Pressure as a handle on the volume per atom of ZnSnO3 (R32)

What we want is the pressure at which ZnSnO3 (R32) has a volume per atom of 10.89 Å³, give or take 0.03 Å³. To find it, we run rigid-ion Morse calculations in LAMMPS. The runs available to us cover 0, 2.5, 5 and 7.5 GPa, and nothing in between.

Starting with 2.5 GPa, the result is 10.98 Å³. So far the result is too high. We know that pressure lowers the volume per atom. That points us to 5 GPa, which comes out at 10.83 Å³. Between 2.5 GPa and 5 GPa the result crosses 10.89 Å³, but those are neighbouring settings and neither lands within the tolerance. We stop here. The best we have is 5 GPa, giving 10.83 Å³, and a linear estimate puts the crossing at about 4.0 GPa.